Among 10 crystals with the Heusler structure, one with an elastic constant C11 of 195.28 GPa within 5.00 GPa is sought. PET-OMat-S calculations in UPET, one candidate at a time.

From previous calculations, the candidates have the following volumes per atom:

| candidate | volume per atom (Å³) |
|---|---|
| Ac2ZnPb | 33.5 |
| Al2CoNi | 11.9 |
| LiIn2Pt | 18.0 |
| MgZn2Au | 16.3 |
| AlCo2Mo | 12.7 |
| CdCu2Pb | 18.7 |
| Ga2CoCu | 12.8 |
| TiCo2Hg | 14.0 |
| Ac2ZnGe | 29.5 |
| Ac2ZnSn | 32.3 |

Previous results for crystals with the Heusler structure mostly pair a larger volume per atom with a lower elastic constant C11, and candidates are chosen accordingly. Candidate 1 is CdCu2Pb, with an elastic constant C11 of 73.14 GPa. Since the target is undershot, the next candidate is Al2CoNi, whose volume per atom is smaller at 11.9 Å³, and it returns 192.95 GPa. Close enough to 195.28 GPa, so this is the crystal sought.